In this part I wanted to find out which of 14 crystals of space group I4/m has a mean nearest-neighbour distance of 2.698 Å, within 0.030 Å. I calculated the mean nearest-neighbour distance for one candidate at a time with PET-OMat-S in UPET.

The table below lists the mean atomic mass of each candidate, which was already known.

| candidate | mean atomic mass (u) |
|---|---|
| Sr2CoReO6 | 51.6 |
| Ga2Te5 | 111.1 |
| La2AlRuO6 | 50.2 |
| V5CN4 | 32.3 |
| Nb5CN4 | 53.3 |
| Nb4N5 | 49.1 |
| Li4NbO4 | 20.5 |
| Ca2VSbO6 | 34.9 |
| Ba2CuMoSe6 | 90.8 |
| BaCa4 | 59.5 |
| Cu4Mo | 70.0 |
| Zr5CN4 | 52.4 |
| In2Te5 | 123.9 |
| Nb5S4 | 65.9 |

For crystals of space group I4/m, earlier results suggest that the mean nearest-neighbour distance is mostly larger when the mean atomic mass is higher. I used this rule to pick candidates. My first calculation was for Zr5CN4, with a result of 2.295 Å. The value was too low. I therefore picked Nb5S4, with a higher mean atomic mass of 65.9 u, and got 2.539 Å. The straight line through the two most recent results meets the target at a mean atomic mass of about 74.7 u. The nearest candidate still left was Cu4Mo (70.0 u), which gave 2.561 Å. This was too low, so I chose a crystal with a higher mean atomic mass next: Ba2CuMoSe6, whose mean atomic mass is 90.8 u. It gave 2.683 Å. I reached the target with Ba2CuMoSe6 at 2.683 Å, after four runs.